## Pressure of SnO (litharge) as a function of biaxial strain in the plane normal to [001]

Goal: find the biaxial strain in the plane normal to [001] at which the pressure of SnO (litharge) reaches -1.8 GPa, within 0.1 GPa. Calculations with r2SCAN+rVV10 in the unnamed plane-wave code. Only -0.49, -0.38, +1.07, +1.21 and +1.8 % are open for calculation.

The starting run, at -0.38 %, yields 0.5 GPa.

Current result: too high. Because stretching a crystal lowers the pressure in it, +1.21 % is the setting to try next. The run gives -1.5 GPa.

Right direction, not far enough. Next run at +1.8 %: -2.2 GPa.

Between +1.21 % and +1.8 % there is no further setting, and neither hits -1.8 GPa within tolerance. Best result: +1.21 %, at -1.5 GPa. Interpolating linearly between the two gives about +1.46 % for the target.